This search concerns AlCo (CsCl type) and its volume per atom. The target is 11.7 Å³, with a tolerance of 0.1 Å³. The setting to vary is the share of Co replaced by Ir, and the runs use LDA in Quantum ESPRESSO 7.5. We can run calculations at the following settings only: 0, 33.3, 66.7 and 100 %.

The first run is at 100 %. It gives 13.1 Å³. With the starting setting at the edge of what is available and its result above the target, the search can only proceed in one direction. It moves to 33.3 %, where the calculation returns 11.7 Å³. This value is close enough to 11.7 Å³. The search ends after two runs.